Objective: find the biaxial strain in the (001) plane at which the density of MnSi (P2_13) reaches 6.12 g/cm³ within 0.01 g/cm³. Each run is a PBEsol calculation in GPAW. Runs are available only at the following settings: -2.4, -1.6, -0.8 and 0 %.

The initial calculation at −1.6 % yields 6.26 g/cm³. The current result is too high. It is known that stretching a crystal usually lowers its density. Accordingly, 0 % is chosen next. Result: 6.12 g/cm³. This value lies within the tolerance around the target of 6.12 g/cm³, so the search stops here.